# Finding the pressure that gives ScAl3N4 (Pm-3m) a chosen mean nearest-neighbour distance

For ScAl3N4 (Pm-3m), we search for the pressure that gives a mean nearest-neighbour distance of 2.0768 Å within 0.0020 Å. The calculations use PBE in VASP 6.6.1. Only the settings 0, 4, 8 and 12 GPa are open to calculation.

The search begins at 0 GPa, where the result is 2.1092 Å.

The current result is too high. It is known that pressure usually brings the atoms closer together. The search accordingly steps to 8 GPa, where the value becomes 2.0864 Å.

The last two runs, joined by a straight line, point to about 11.4 GPa. At 12 GPa, the nearest available setting, the result is 2.0760 Å.

The value falls within the tolerance, and the search concludes here.